Which strain along [010] under uniaxial stress gives ZrHf3N4 (C2/m) a volume per atom of 11.374 Å³, to within 0.010 Å³? Runs with PBEsol in VASP 6.6.1 settle the question. For this task, you pick your runs from -3, -1.5, 0, +1.5 and +3 % and from nothing else.

You start at 0 % and obtain 11.443 Å³.

So far the result is too high. We know that stretching a crystal usually gives it more volume. This tells us which side to search, and the next run uses -1.5 %, which gives 11.370 Å³. That meets the target within the tolerance. The search ends here, after two runs.